Determination of the strain along the line at right angles to a shortest lattice vector under uniaxial stress at which WTe2 (single layer) attains a specified mean nearest-neighbour distance

For WTe2 (single layer), the strain along the line at right angles to a shortest lattice vector under uniaxial stress is to be found at which the mean nearest-neighbour distance equals 2.7555 Å within 0.0001 Å. Runs are made with PBE in CP2K 2026.2. Only the settings -1.6, -0.8, 0, +0.8 and +1.6 % can be used for runs.

The search is begun at 0 %, where 2.7550 Å is found.

The current value being too low, the next setting is taken on the side indicated by the fact that stretching a crystal usually moves its atoms apart. At +1.6 %, 2.7555 Å is found. The result agrees with the target, 2.7555 Å, to within the tolerance. The search is therefore stopped.